# Tuning the basal-plane product of resistivity and mean free path of Ti (hcp) by share of Ti replaced by Co

We search for the share of Ti replaced by Co that brings the basal-plane product of resistivity and mean free path of Ti (hcp) to 12.4 ×10⁻¹⁶ Ω m². The tolerance is 0.1 ×10⁻¹⁶ Ω m². All runs use PBE in VASP. The settings available for runs are 0, 16.7, 50 and 100 %, and no others.

The search begins with a run at 50 %, which gives 11.7 ×10⁻¹⁶ Ω m².

The value is too low. With one point the direction is unclear. At 100 %, the second run gives 7.2 ×10⁻¹⁶ Ω m².

The last change made things worse. We switch to the other side and try 16.7 %. There the value is 12.4 ×10⁻¹⁶ Ω m².

That is within the tolerance. The search ends at 16.7 %, with 12.4 ×10⁻¹⁶ Ω m², after three runs.

All runs described above are listed here in order.

```
share replaced (%),basal-plane product of resistivity and mean free path (×10⁻¹⁶ Ω m²)
50,11.7
100,7.2
16.7,12.4
```